Which of 12 point defects in crystals that contain platinum has a change in volume per atom of -1.04 %, within 0.20 %? We calculated the change in volume per atom with rev-vdW-DF2 in VASP 6.6.1, one candidate at a time. The distance to the site's neighbours of each candidate, known from earlier calculations, is listed in the following table.

```
candidate	crystal structure	defect	mean distance to neighbours (Å)
PtSn3Se8	P-3m1	4.17% As	2.7229
PtSn2S6	C2/m	P-doped, cell of 27 atoms	2.5189
Pt3Se4S2	P3m1	Cl-doped, cell of 36 atoms	2.6123
ZrPt2Se6	P-3m1	P-doped, cell of 36 atoms	2.4169
PtSeS	P3m1	16.7% Sb	2.6431
NiPtTe2	R3m	14.3% Fe, +1% biaxial strain in the (0001) plane	2.5762
Pt3TeSe2S3	Cm	In-doped, cell of 27 atoms	2.7294
TiPtSe2S2	P-3m1	Ga-doped, cell of 24 atoms	2.4573
TaPtSe4	P-3m1	I-doped, cell of 24 atoms	2.7507
ZrPtSe2S2	P3m1	Ta-doped, cell of 24 atoms	2.5544
Pt2TeSe3	P3m1	12.5% Fe	2.4942
PtSnS4	P3m1	P-doped, cell of 24 atoms	2.3695
```

Earlier results establish a tendency within point defects in crystals that contain platinum: those with a larger distance to the site's neighbours mostly have a larger change in volume per atom. The candidates were chosen with this in mind.

The search started with P-doped PtSnS4, whose change in volume per atom comes out as -1.51 %.

Since the result is too low, P-doped ZrPt2Se6, whose distance to the site's neighbours is larger at 2.4169 Å, was calculated next, giving -1.04 %.

This crystal thus satisfies the target of -1.04 % within the tolerance and is the one sought.